We want to find the biaxial strain in the (0001) plane that brings the strain normal to the plane of ZrNbN2 (P-6m2) to 0.911 %, with a tolerance of 0.200 %, using LDA calculations in VASP. The setting cannot be varied freely here, because results can be obtained at -3, -1.5, +1.5 and +3 % and at no other values.

At +3 %, the starting point, the result is -1.749 %.
So far the value is too low. Since a crystal that is stretched in a plane usually gets thinner across it, the next setting should lie on the side that corrects this, and we therefore try -1.5 %, which gives 0.805 %.
This is within the tolerance of the target, so the search ends here.